### Finding the strain along [1-100] under uniaxial stress that gives Si4GeSn (P3m1) the wanted uniaxial stress

For Si4GeSn (P3m1) we search for the strain along [1-100] under uniaxial stress that gives a uniaxial stress of -0.6 GPa within 0.1 GPa. Each run is a GFN1-xTB calculation in tblite 0.8.0. The setup allows runs at -1.5, -0.75, +0.75 and +1.5 % and at nothing in between.

The first run, at -1.5 %, gives -1.3 GPa. Our last value was too low, and since more stretching needs more tensile stress, we know where to look next. The run at -0.75 % gives -0.6 GPa. This is close enough. The answer is -0.75 %, with -0.6 GPa.